# Share of Cd replaced by Mg as a means of fixing the transverse speed of sound of CdO (rock salt)

For CdO (rock salt), the share of Cd replaced by Mg is sought that gives a transverse speed of sound of 2.3 km/s, with a tolerance of 0.2 km/s. All runs use PET-OMAD-S in UPET. The protocol allows calculations at 0, 50, 75 and 100 % and at no intermediate or further settings.

Run 1, at 50 %, gives 3.4 km/s.

Too high. To learn which direction lowers it, the next run is at 100 %, which gives 6.0 km/s.

Wrong direction, reversed. Next run at 0 %: 2.4 km/s.

This meets the target of 2.3 km/s within the tolerance, and the search stops here.